At which biaxial strain in the (10-10) plane does the mean nearest-neighbour distance of ZnCdSn2O6 (R3) come to 2.076 Å, within 0.001 Å? We answer this with MACE-MPA-0+D3(BJ) calculations in MACE. At present, runs can be done only at -2.25, -1.5, -0.75 and 0 %.

We start at −1.5 % and obtain 2.062 Å. The value so far is too low. Since stretching a crystal usually moves its atoms apart, the next run used −0.75 %, which gave 2.069 Å.

A straight line through the last two results meets the target at about 0.00 %, so we run at the nearest available setting, 0 %, and get 2.076 Å. The result meets the target of 2.076 Å within tolerance, and the search is complete.

All runs described above, in the order made:

| strain (%) | mean nearest-neighbour distance (Å) |
|---|---|
| −1.5 | 2.062 |
| −0.75 | 2.069 |
| 0 | 2.076 |